Effect of biaxial strain in the (001) plane on the density of LiBiS2 (P4/mmm)

The question is at which biaxial strain in the (001) plane the density of LiBiS2 (P4/mmm) reaches 5.185 g/cm³, within 0.010 g/cm³. We answer it with PBE calculations in Quantum ESPRESSO. Keep in mind that the calculations are available at 0, +0.75, +1.5 and +2.25 % and at no other settings.

The first run, at +2.25 %, gives 5.116 g/cm³. At this point the result is too low. It is known that stretching a crystal usually lowers its density. Following that, the next run uses +1.5 %, and the value there is 5.182 g/cm³. That meets the target within the tolerance, which ends the search after two runs.